Here we search 10 crystals of three elements for a net spin moment per atom of 0.79 μB. The tolerance is 0.05 μB. We calculate one candidate after the other with PBEsol+SOC in VASP. The geometry of each crystal was relaxed earlier, using r2SCAN. First, the density of states near the Fermi level of every candidate. Earlier calculations give these values:

```
candidate,structure,DOS within 0.2 eV of the Fermi level (states/eV per atom)
La2NiO4,I4/mmm,0.2
SrCuO2,Cmcm,0.7
MnPdO2,R-3m,0.6
Fe2CoSn,F-43m,0.7
MnCo5Pt2,I4/mmm,1.2
BaRuO3,cubic perovskite,0.6
CdCoO2,P4/nmm,0.8
Sr2VO4,I4/mmm,0.3
Fe2NiSn,F-43m,0.8
HfTiBr6,Fm-3m,0.6
```

We can lean on earlier results for crystals of three elements. In those, crystals with a higher density of states near the Fermi level mostly had a larger net spin moment per atom. The choice follows this trend.

1. The first candidate is HfTiBr6. Its net spin moment per atom comes out as 0.25 μB.
2. Too low. The next candidate should have a higher density of states near the Fermi level. We choose CdCoO2, whose density of states near the Fermi level is 0.8 states/eV per atom, and get 0.76 μB.

It meets the target within the tolerance. We have found our crystal.